Of 10 crystals that contain lithium, which reaches a minimum direct gap of 5.9 eV, within 0.2 eV? Calculations with HSEsol in the unnamed plane-wave code answer this, one candidate at a time. Before these calculations, each structure was relaxed with PBEsol. The mean atomic mass of each candidate is already known:

| candidate | mean atomic mass (u) |
|---|---|
| Na2LiCuSe2 (P-6m2) | 46 |
| KLiO (I4/mmm) | 21 |
| Na2LiCuS2 (P-6m2) | 30 |
| NaLiCu2O2 (Immm) | 32 |
| K2Li2AsBr (R3m) | 41 |
| Li2H6SeSO10 (P1) | 15 |
| Li3SbO4 (I4/mmm) | 26 |
| LiAsP3HO10 (C2) | 21 |
| Li2ScInO4 (I-4m2) | 30 |
| LiCuB2C2 (P-3m1) | 19 |

The choice is guided by earlier results for crystals that contain lithium: a higher mean atomic mass usually comes with a smaller minimum direct gap.

Starting with Na2LiCuS2 gives a minimum direct gap of 1.8 eV. The value lies below the target, so Li2H6SeSO10 is chosen for its lower mean atomic mass, 15 u. It yields 6.1 eV. That is close enough to the target, and this crystal is the one looked for.